Finding the pressure that gives Al10WMo (P312) its target volume per atom

At which pressure does the volume per atom of Al10WMo (P312) hit 13.8 Å³, within 0.1 Å³? We find out by running LDA calculations in VASP. The choice is restricted to the settings we can actually run, which are 0, 4, 8, 12 and 16 GPa.

Starting point: 0 GPa, which gives 14.9 Å³. So far the result is too high. We know that pressure lowers the volume per atom, so that points to 8 GPa as the next setting. It gives 14.1 Å³. A linear estimate from the last two points puts the target near 11.0 GPa, so we run the closest setting, 12 GPa, and get 13.8 Å³. That is inside the tolerance, so the search stops here after three runs.